The task is to find which of 11 films with (11-20) faces that contain oxygen has an electron affinity of 2.768 eV, within 0.100 eV. The electron affinity is calculated one candidate at a time with PBEsol in the unnamed code. The table below lists the band gap for each candidate, as known from earlier calculations.

| candidate | crystal structure | film | band gap (eV) |
|---|---|---|---|
| La2MgHfSeO5(11-20) | – | 11 Å, Se at the surface | 2.688 |
| ScZnAlO4(11-20) | R3m | 8.0 Å | 3.072 |
| Gd2O3(11-20) | – | 7 Å, Gd at the surface | 2.326 |
| Al2O3(11-20) | R3m | 6.0 Å | 4.039 |
| ScInO3(11-20) | R3c | 10.8 Å | 2.110 |
| TiAlBi2O6(11-20) | R-3 | 11.1 Å | 1.052 |
| ScZnInO4(11-20) | R3m | 5.1 Å | 1.749 |
| MgGaInO4(11-20) | R3m | 6.7 Å | 1.842 |
| LaY3O6(11-20) | P3m1 | 5.6 Å | 2.658 |
| Cd2H2BrClO2(11-20) | P3m1 | 5.5 Å | 2.648 |
| InCuO2(11-20) | R3m | 3.4 Å | 0.833 |

A helpful pattern from earlier work on films with (11-20) faces that contain oxygen is that those with a larger band gap mostly have a smaller electron affinity. We can use that to decide which candidate to try.

The first candidate is InCuO2(11-20), and its electron affinity comes out at 4.335 eV. Too high, so the next choice is a crystal whose band gap is larger. That is ScInO3(11-20), at 2.110 eV, and it comes out at 4.526 eV. The rule of thumb did not hold for ScInO3(11-20), whose value moved away from the target. The band gap is only part of the picture, and the search goes on. Since the value is too high, Al2O3(11-20) follows. Its band gap of 4.039 eV is larger. The calculation gives 2.677 eV. That is close enough to 2.768 eV, so the search stops with this crystal.